Using Quantum ESPRESSO at the WC level, I search 12 crystals that contain cobalt for a mean nearest-neighbour distance of 2.499 Å, with a tolerance of 0.010 Å, calculating one candidate at a time. I use the known mean atomic mass of the candidates, given below, to guide the search.

```
candidate,structure,mean atomic mass (u)
Co3Tc,Cu3Au type,68
CoPt,R-3m,127
CoAgO2,R-3m,50
CoSi2,fluorite,38
FeCo3,Cu3Au type,58
HfCo2Si2,I4/mmm,71
CoTc,P4/mmm,78
AlCoNiIr,F-43m,84
HfCoSi,half-Heusler,89
CoNiPdRu,Pmmm,81
CoNi,P4/mmm,59
CoMoSi,half-Heusler,61
```

In earlier results for crystals that contain cobalt, candidates with a higher mean atomic mass mostly showed a larger mean nearest-neighbour distance. I choose the next candidate accordingly.

For the first candidate, CoSi2, the calculation gives 2.304 Å. The result falls short of the target. I therefore choose Co3Tc, whose mean atomic mass is higher at 68 u, and obtain 2.494 Å. I therefore take this crystal as the one I was looking for, since its result meets the target within the tolerance. In total I made two runs.